PbF2 (fluorite): setting electronic permittivity by share of Pb replaced by Sn

This search looks for the share of Pb replaced by Sn at which the electronic permittivity of PbF2 (fluorite) comes to 3.518, to within 0.020. PBEsol calculations, run in VASP 6.6.1. The available settings are 0, 25, 50, 75 and 100 %, and no others can be run.

Run 1: 0 %, result 3.401. Too low on the first run, which already used an extreme setting. The search can only continue on the opposite side. 50 % gives 3.635. Drawing a line through the last two results gives about 25 %. At 25 % the result is 3.516. That meets the target of 3.518 within tolerance. Search closed after three runs.